Problem: which of the 12 crystals that contain zirconium has a density of states near the Fermi level of 0.22 states/eV per atom, to within 0.02 states/eV per atom? The density of states near the Fermi level is calculated with r2SCAN in GPAW, one candidate at a time. The geometries used here come from relaxations with PBE. Each candidate's mean atomic mass is already available and is listed here.

| candidate | structure | mean atomic mass (u) |
|---|---|---|
| Zr2HfC3 | I4/mmm | 66 |
| Zr2GeSn | P3m1 | 93 |
| ZrC | rock salt | 52 |
| Zr3Ag4Ge2 | P-62m | 94 |
| ZrRu3C | Pm-3m | 81 |
| ZrAg | P4/nmm | 100 |
| ZrRh | CsCl type | 97 |
| ZrTaSi2 | Pmm2 | 82 |
| ZrTaGe2 | R-3m | 104 |
| Zr2TaC3 | I4/mmm | 67 |
| ZrTaC2 | Pmmm | 74 |
| ZrTiGe2 | P-6m2 | 71 |

In earlier results for crystals that contain zirconium, the mean atomic mass and density of states near the Fermi level mostly rise together, a higher mean atomic mass going with a higher density of states near the Fermi level. This shapes the choice. Candidate 1 is ZrAg, with a density of states near the Fermi level of 0.54 states/eV per atom. Since the value exceeds the target, we choose a lower mean atomic mass: ZrRu3C (81 u), which gives 0.29 states/eV per atom. Linearly, the target corresponds to a mean atomic mass of about 76 u. Among the remaining crystals, ZrTaC2, with 74 u, is nearest. It gives 0.40 states/eV per atom. Contrary to the rule of thumb, ZrTaC2 took the result further from the target. The mean atomic mass alone does not decide the matter, and we go on. Since the value exceeds the target, we choose a lower mean atomic mass: Zr2HfC3 (66 u), which gives 0.12 states/eV per atom. The result is too low, so a crystal with a higher mean atomic mass comes next: ZrTiGe2, with a mean atomic mass of 71 u. It gives 0.22 states/eV per atom. The result agrees with the target of 0.22 states/eV per atom within the tolerance, so this is the crystal sought.